A crystal with a set formation energy, sought among crystals of space group Cmcm

The 8 candidates are crystals of space group Cmcm, and the aim is a formation energy of -1.679 eV/atom within 0.060 eV/atom. Calculations use PBEsol in the unnamed code, one candidate per run. Known mean nearest-neighbour distance of the candidates, from previous calculations:

```
candidate	mean nearest-neighbour distance (Å)
SrMnTeO	2.2887
MgZn3Ag2	2.6084
TiNb2N3	2.1551
CaSi	2.7394
Na9Pb4	3.1998
LiVFeO4	1.7874
ZrTiSi	2.6236
NbV2C	2.2298
```

Previous results for crystals of space group Cmcm indicate that a larger mean nearest-neighbour distance mostly comes with a higher formation energy. Candidates were chosen with this in mind.

1. First candidate: MgZn3Ag2. Result: -0.019 eV/atom.
2. The value lies above the target. A smaller mean nearest-neighbour distance is therefore sought, and LiVFeO4, at 1.7874 Å, gives -1.995 eV/atom.
3. The value lies below the target. A larger mean nearest-neighbour distance is therefore sought, and TiNb2N3, at 2.1551 Å, gives -1.482 eV/atom.

Result of the search: no match. The mean nearest-neighbour distance of the wanted crystal is bounded by the results so far and by the search rule to the range from 1.7874 Å to 2.1551 Å. The untried candidates include no crystal in this range. The closest value, -1.482 eV/atom, was obtained for TiNb2N3.